A target effective electron mass among crystals that contain cadmium

Among 15 crystals that contain cadmium, the task is to identify a crystal whose effective electron mass equals 0.195 mₑ within 0.010 mₑ. Each candidate in turn is calculated with LDA in GPAW.

For each candidate, the band gap is already known from earlier calculations. These values are listed below.

| candidate | band gap (eV) |
|---|---|
| MgCdHgS3 (P3m1) | 0.694 |
| TiCd2SnO6 (R3) | 2.314 |
| Zn3CdSeS3 (P3m1) | 0.716 |
| BeCdSeS (R3m) | 1.858 |
| SrCaCd4P4 (C2/m) | 0.817 |
| Be2Cd2SeS3 (Pmm2) | 1.371 |
| CdPtH6 (R-3) | 0.675 |
| Zn5CdSe3S3 (Cm) | 1.016 |
| ZnCdHgS3 (Imm2) | 0.566 |
| CdSn2Cl6 (P-31m) | 1.396 |
| ZnCd2Se3 (I-4m2) | 0.582 |
| ZnCdSi2As4 (I-4) | 0.890 |
| ScCdS2Cl (P2/m) | 0.751 |
| Cd2Hg3PbSe3S3 (P31m) | 0.317 |
| SrCdO2 (R-3m) | 1.788 |

Earlier results for crystals that contain cadmium indicate that a larger band gap mostly goes together with a larger effective electron mass. The choice of candidates was based on this. As a starting point, MgCdHgS3 is calculated, giving an effective electron mass of 0.100 mₑ. As this is below the target, the next candidate is Zn5CdSe3S3, whose band gap of 1.016 eV is larger. Its calculation yields 0.119 mₑ. By a linear estimate from the last two runs, the target lies at a band gap of about 2.304 eV. The calculation for the nearest remaining candidate, TiCd2SnO6 with 2.314 eV, gives 0.352 mₑ. The last two results define a straight line that reaches the target at a band gap of about 1.439 eV. Of the candidates not yet calculated, CdSn2Cl6 (1.396 eV) is closest, and its result is 0.369 mₑ. The result for CdSn2Cl6 moved away from the target, contrary to the rule of thumb, which shows that the band gap is not the only factor. The search nevertheless continues. Since the result lies above the target, the next candidate should have a smaller band gap. This is Be2Cd2SeS3, with 1.371 eV, and its calculation gives 0.194 mₑ. The result agrees with the target of 0.195 mₑ within the tolerance, and the search among the crystals ends here.